# Worked example: which of the crystals that contain oxygen has the wanted Debye temperature

Problem: which of 12 crystals that contain oxygen has a Debye temperature of 312 K, within 20 K? We calculate the Debye temperature one candidate at a time, with PBEsol in VASP. Earlier calculations give the volume per atom of each candidate. The table below lists these values.

```
candidate   structure  volume per atom (Å³)
Rh2O3            R-3c                 10.41
BaSrHfTiO6        I-4                 13.08
Ba2SeSO6           Pm                 16.46
KAgO2          P2_1/c                 15.04
Si2GeSnO8        Pmmm                  9.32
LiNbO3         P4/mbm                 11.22
IrWO5            Amm2                 13.05
SrCaZr2O6        Cmmm                 13.42
Si2GeSnO8         P-1                  9.23
Zr3SnO8           R-3                 11.49
BaSrZrTiO6       Pmm2                 13.45
TiSnO4           Cmmm                 11.29
```

For crystals that contain oxygen, earlier results link the volume per atom to the Debye temperature. A larger volume per atom mostly comes with a lower Debye temperature. The search follows this trend.

We start with LiNbO3. The calculation gives 703 K. The result exceeds the target. The next candidate should have a larger volume per atom. We take Ba2SeSO6, whose volume per atom is 16.46 Å³, and obtain 310 K. The tolerance is met. We have found the crystal after two runs.